Goal: a density of 19.185 g/cm³ for Re3B (Cmcm), within 0.020 g/cm³, by adjusting the pressure. Calculations: PBE, the unnamed code. Runs are possible at 0, 3, 6 and 9 GPa and at no other settings.

The first run, at 0 GPa, gives 18.879 g/cm³. The result so far is too low. Since pressure raises the density, I moved to 3 GPa, which gives 19.032 g/cm³. From a linear estimate over the last two runs, the target should be near 6.0 GPa. The nearest setting I can use is 6 GPa: 19.180 g/cm³. This lies within the tolerance, which ends the search after three runs.